**Picking a candidate from crystals that contain tantalum by density**

The question is which of 11 crystals that contain tantalum has a density of 13.6 g/cm³, within 0.2 g/cm³. We calculate the density one candidate at a time with PET-OMat-S in UPET. Each candidate's mean atomic mass is known beforehand and is listed here.

| candidate | structure | mean atomic mass (u) |
|---|---|---|
| TaNbB2 | P4/mmm | 73.87 |
| TaGeC2 | P3m1 | 69.40 |
| Ta2CrC2 | R-3m | 87.58 |
| Ta3Ru5W2 | P2/m | 141.59 |
| Ta2RuN3 | P-6 | 84.17 |
| Ta3Ga | Cmmm | 153.14 |
| TaGaC2 | P6_3mc | 68.67 |
| TaNb2CO2 | Cm | 68.46 |
| TaAlSiGeO8 | I-4m2 | 36.39 |
| Ta2SiN | P4/mmm | 101.00 |
| Ta3Ga2 | P4/mbm | 136.46 |

Earlier work on crystals that contain tantalum gives a useful rule of thumb: higher mean atomic mass, mostly higher density. That is what steers the next pick. Our first run is on TaNb2CO2, which gives 9.9 g/cm³. That is too low, so we move to a crystal with a higher mean atomic mass: Ta2SiN, at 101.00 u. It gives 11.9 g/cm³. A straight line through the last two results puts the target at a mean atomic mass of about 128.66 u. Of the crystals left, Ta3Ga2 comes nearest, at 136.46 u, and it gives 13.5 g/cm³. That matches the target of 13.6 g/cm³, and the search ends with this crystal.